# Searching crystals of space group P-3m1 for a chosen bulk modulus

The task is to find which of 12 crystals of space group P-3m1 has a bulk modulus of 89 GPa, to within 5 GPa. Calculations with MACE-MPA-0 in MACE 0.3.16 give the bulk modulus of one candidate at a time.

Earlier calculations give the mean nearest-neighbour distance of each candidate, as the table below lists.

| candidate | mean nearest-neighbour distance (Å) |
|---|---|
| Co2PtSi6 | 2.3129 |
| HfZnCu2O4 | 1.8871 |
| Au3PdSn4 | 2.8133 |
| Y2SeO2 | 2.4330 |
| Al6NiAg3 | 2.5630 |
| Cs2GaAgCl6 | 2.6984 |
| TiSiO4 | 1.6985 |
| TiTa2SiC2 | 2.2716 |
| TiMnSb2 | 2.7393 |
| ScAl2GaO6 | 1.9208 |
| NiSn2 | 2.6214 |
| VMoTe2 | 2.7390 |

The choice follows a trend from earlier results for crystals of space group P-3m1: those with a larger mean nearest-neighbour distance mostly have a lower bulk modulus. For the first candidate, TiTa2SiC2, the calculation gives 185 GPa. To bring the result down, the next candidate is Au3PdSn4, whose mean nearest-neighbour distance of 2.8133 Å is larger. It gives 78 GPa. The last two results, joined by a straight line, reach the target at a mean nearest-neighbour distance of about 2.7576 Å. Next comes TiMnSb2, the closest left at 2.7393 Å, which gives 59 GPa. The calculation for TiMnSb2 departs from the target instead of approaching it. Other factors besides the mean nearest-neighbour distance clearly play a part, and the search proceeds. To raise the result, the next candidate is Al6NiAg3, whose mean nearest-neighbour distance of 2.5630 Å is smaller. It gives 86 GPa. This matches the target of 89 GPa, and the search stops after four runs.